Sought: the strain along [100] under uniaxial stress that gives Ca5CdO6 (Cm) a uniaxial stress of -1.59 GPa, within 0.20 GPa. All runs were made with PBEsol in the unnamed code. No settings other than -1.5, -0.75, +0.75 and +1.5 % were considered in the calculations.

A first run is made at +0.75 %. It gives 0.91 GPa. The next run used -1.5 %, which gave -1.72 GPa. This setting was chosen on the side indicated by physics, since more stretching needs more tensile stress and the preceding value was too high. This value lies within the tolerance, so the search was concluded after two runs.